Calculations with PBEsol in VASP are made, candidate by candidate, to find which of 9 films with (010) faces that contain arsenic reaches an ionisation energy of 5.011 eV within 0.030 eV. Values of mean nearest-neighbour distance from earlier calculations are available for all candidates. They are given below.

| candidate | crystal structure | film | mean nearest-neighbour distance (Å) |
|---|---|---|---|
| Al2Ga2SbAsP2(010) | Cm | 10.0 Å | 2.394 |
| Ga4Sb2AsP(010) | Cm | 10.3 Å | 2.442 |
| RuAs2(010) | Pnnm | 15.4 Å | 2.410 |
| Ga2AsP(010) | Cm | 5.9 Å | 2.357 |
| Al2Ga3Sb3As2(010) | Cm | 6.3 Å | 2.515 |
| Al4AsP3(010) | Cm | 3.9 Å | 2.311 |
| AlIn2As3(010) | Imm2 | 6.3 Å | 2.541 |
| Ga3SbAs2(010) | Imm2 | 18.6 Å | 2.482 |
| Al2GaIn2As5(010) | Cm | 4.1 Å | 2.446 |

The choice is guided by earlier results for films with (010) faces that contain arsenic, in which a larger mean nearest-neighbour distance mostly came with a lower ionisation energy.

Calculation of the first candidate, Ga2AsP(010), yields 5.486 eV. With the result too high, Ga4Sb2AsP(010) is calculated next, as its mean nearest-neighbour distance of 2.442 Å is larger. The value obtained is 4.786 eV. By linear estimate, the target corresponds to a mean nearest-neighbour distance of about 2.415 Å. The next candidate is therefore RuAs2(010), whose mean nearest-neighbour distance is 2.410 Å. It gives 5.021 eV. This result is close enough to 5.011 eV, and the crystal is taken as the one sought. In total, three runs were made.